Which of 11 crystals that contain lithium has an elastic constant C12 of 31.55 GPa? A deviation of up to 2.00 GPa is accepted. The elastic constant C12 is computed with MACE-MPA-0 in MACE, for one crystal after another.

Earlier calculations give the mean nearest-neighbour distance for every candidate. They are listed below.

```
candidate,mean nearest-neighbour distance (Å)
Li2ZrWO6 (R3),1.98
LiAg7O4 (R-3m),2.03
CaLi2SiO4 (P3_121),1.82
Li6BrClO2 (P4/mmm),2.13
Na3LiCl4 (P-43m),2.55
CaLi4ZnSn2 (R-3m),2.80
NaLiFe2Sb2 (P4mm),2.73
Ca2LiInO4 (P4/mmm),2.15
LiInGe (half-Heusler),2.76
BaLiPdH3 (P6_3/mmc),2.04
Li4AlCu2Ag (R-3m),2.59
```

In earlier results for crystals that contain lithium, the mean nearest-neighbour distance and the elastic constant C12 mostly move in opposite directions. Candidates with a larger mean nearest-neighbour distance are therefore expected to have a lower elastic constant C12. This guides the choice.

1. The search begins with Ca2LiInO4, which gives an elastic constant C12 of 115.94 GPa.
2. The target is lower than this result. The next choice is CaLi4ZnSn2, whose mean nearest-neighbour distance is larger, at 2.80 Å. It gives 10.51 GPa.
3. From the two latest results, a linear estimate puts the target at a mean nearest-neighbour distance of 2.67 Å. The next candidate is NaLiFe2Sb2, whose mean nearest-neighbour distance is 2.73 Å. The calculation gives 40.87 GPa.
4. Fitting a straight line to the last two results gives a mean nearest-neighbour distance of about 2.75 Å. Of the candidates left, LiInGe is closest, with 2.76 Å. It yields 30.97 GPa.

This crystal meets the tolerance. The search among candidates is complete.